The aim is to find, among 12 crystals of space group Pmm2, a crystal with a mean nearest-neighbour distance of 2.15 Å, accepted within 0.02 Å. Each candidate is calculated separately with SevenNet-l3i5, using SevenNet. The candidates are listed below together with their mean atomic mass, which does not need to be calculated.

| candidate | mean atomic mass (u) |
|---|---|
| Al5InAs4P2 | 50.95 |
| Zn4Te3S | 84.55 |
| Mg2Cd2TeSe3 | 79.74 |
| Fe3CoNi5Pt3 | 92.10 |
| Ti2TaWSi4 | 71.61 |
| HfTi2Pb3O9 | 69.32 |
| HfSnPb2O6 | 80.76 |
| Ga4AsN3 | 49.48 |
| MnBeSeS | 43.75 |
| Zr3HfS8 | 59.05 |
| TaNb3Sb2As2 | 106.63 |
| Mg3Zn2Cd3O8 | 41.81 |

Earlier results for crystals of space group Pmm2 show that those with a higher mean atomic mass mostly have a larger mean nearest-neighbour distance. The next candidate is chosen with this in mind. The first candidate is TaNb3Sb2As2, with a calculated mean nearest-neighbour distance of 2.70 Å. To bring the value down, the next candidate should have a lower mean atomic mass. The choice is Zr3HfS8, at 59.05 u, which gives 2.57 Å. Since the value is too high, a candidate with a lower mean atomic mass is chosen next. This is MnBeSeS, whose mean atomic mass is 43.75 u, and its result is 2.27 Å. The last result exceeds the target, so Mg3Zn2Cd3O8 is calculated next, with a lower mean atomic mass of 41.81 u. It gives 2.15 Å. The search is complete after four runs, because this crystal matches the target within the tolerance.